Which share of P replaced by As gives AlP (zinc blende) a density of 2.581 g/cm³, within 0.060 g/cm³, is the question here, and calculations with PET-OMat-S in UPET 0.3.1 settle it. Only the settings 0, 16.7, 66.7, 83.3 and 100 % enter the calculations, so the answer must come from among them.

Starting at 100 %, we find 3.592 g/cm³.

With the first run at the edge of the range and its value too high, every remaining candidate lies on one side. The search turns to 83.3 % and obtains 3.404 g/cm³.

Drawing a straight line through the two latest results puts the target near 10 %. At 16.7 %, the closest setting on offer, the result is 2.546 g/cm³.

This is within the tolerance of the target value, so the search ends.